**A crystal with a set maximum zone-centre phonon frequency without LO shift among crystals of the CsCl type**

Search over 10 crystals of the CsCl type. Target maximum zone-centre phonon frequency without LO shift: 71.49 cm⁻¹ within 10.00 cm⁻¹. Each candidate is a separate r2SCAN calculation in VASP. Earlier calculations give the bulk modulus for every candidate. These values are listed here.

```
candidate	bulk modulus (GPa)
TlI	20
NbW	243
AlCo	199
AlRu	224
LaMg	35
MgPd	104
CsBr	16
AgPb	61
GaNi	175
AlPd	173
```

For crystals of the CsCl type, earlier results link bulk modulus and maximum zone-centre phonon frequency without LO shift. A higher bulk modulus mostly means a higher maximum zone-centre phonon frequency without LO shift. The next candidate is chosen on that basis.

1. The first candidate is TlI. Its maximum zone-centre phonon frequency without LO shift comes out as 28.97 cm⁻¹.
2. That is too low. Next comes a crystal with a higher bulk modulus: AgPb, at 61 GPa. It gives 71.12 cm⁻¹.

Target met by AgPb: 71.12 cm⁻¹. Runs made: two runs.